For La2TaSbO8 (Cm), the band gap depends on the biaxial strain in the (010) plane. Runs with PBEsol in the unnamed plane-wave code find the biaxial strain in the (010) plane that gives 3.222 eV, within 0.010 eV. The available settings are -1, 0, +1 and +2 %. No other setting can be run.

Run 1 is at 0 %. It gives 3.151 eV. Below the target. One point gives no direction. Second run at -1 %: 3.228 eV. This is within the tolerance. The search ends. An interpolation between runs gives about -0.92 % for exactly 3.222 eV.